For HgO (C2/c), we search for the pressure that gives a volume per atom of 15.814 Å³ within 0.080 Å³, calculating each setting with rVV10 in VASP 6.6.1. Keep in mind that calculations are available only at 0, 1.5, 3, 4.5 and 6 GPa, so the answer has to be one of these settings.

Starting at 0 GPa, we find 17.149 Å³. So far the result is too high. Recall that pressure lowers the volume per atom. Following that, we try 3 GPa next and obtain 16.169 Å³.

A linear estimate from the last two points puts the target near 4.1 GPa. We take the closest setting, 4.5 GPa, and obtain 15.805 Å³. That is close enough to the target of 15.814 Å³, and the search ends after three runs.